Target effective electron mass in crystals of space group P-6m2

The aim is to find which of 13 crystals of space group P-6m2 has an effective electron mass of 0.209 mₑ, within 0.020 mₑ. The effective electron mass is calculated for one candidate at a time with r2SCAN+D3(BJ) in GPAW. For each candidate, the minimum direct gap from earlier calculations is given below.

\begin{tabular}{lr}
\hline
candidate & minimum direct gap (eV) \\
\hline
BaCaO2 & 3.3 \\
InSe & 0.8 \\
WSeS & 1.0 \\
AlB3N4 & 3.0 \\
WMoSe4 & 1.3 \\
GeSiC2 & 1.9 \\
CaPbO2 & 2.3 \\
GaInS2 & 1.5 \\
WMoSe2S2 & 0.6 \\
Al4PN3 & 2.0 \\
SrCaO2 & 3.9 \\
AlSe & 2.7 \\
GaS & 2.2 \\
\hline
\end{tabular}

Among crystals of space group P-6m2, a larger minimum direct gap has mostly gone with a larger effective electron mass in earlier results. The choice of candidates follows this trend.

For the first candidate, Al4PN3, the effective electron mass comes out as 0.260 mₑ.

The result is too high, so the next candidate has a smaller minimum direct gap: GaInS2, at 1.5 eV. It gives 0.196 mₑ.

The result matches the target of 0.209 mₑ within the tolerance, so this crystal is the one sought.